We now seek, among 13 crystals that contain zinc, a crystal with an elastic constant C44 of 16.06 GPa, allowing 2.00 GPa. The elastic constant C44 is obtained with PET-MAD-S 1.6+D3(BJ) in UPET for one candidate after another.

For each candidate, the volume per atom is already known from previous calculations, and the table below gathers them.

```
candidate     structure  volume per atom (Å³)
ZnSiN2              R3m                 10.32
ZnHgTeSe            R3m                 28.35
Zn4HgSe2S3          R3m                 21.70
ZnS         zinc blende                 19.27
Zn2BrCl3           P3m1                 21.89
Zn2SeS            P-4m2                 20.78
Zn2GaCuS4         I-42m                 18.80
ZnSe        zinc blende                 22.34
ZnHgS2             P3m1                 22.27
ZnTe                R3m                 27.97
Zn3CdS4            P3m1                 20.62
Zn2TeSe             R3m                 25.12
MgZn3I8           P-3m1                 32.03
```

For crystals that contain zinc, previous results indicate that the volume per atom and the elastic constant C44 tend to move in opposite directions, those with a larger volume per atom mostly having a lower elastic constant C44. We use this to pick candidates. The first candidate is ZnSiN2, whose elastic constant C44 comes out as 83.02 GPa. Too high. Following the rule of thumb, we choose ZnTe, whose volume per atom of 27.97 Å³ is larger, and find 20.12 GPa. By a linear estimate the target should lie at a volume per atom of about 29.11 Å³. No remaining candidate is closer than ZnHgTeSe, at 28.35 Å³, and its result is 16.45 GPa. This crystal is therefore the one we were looking for.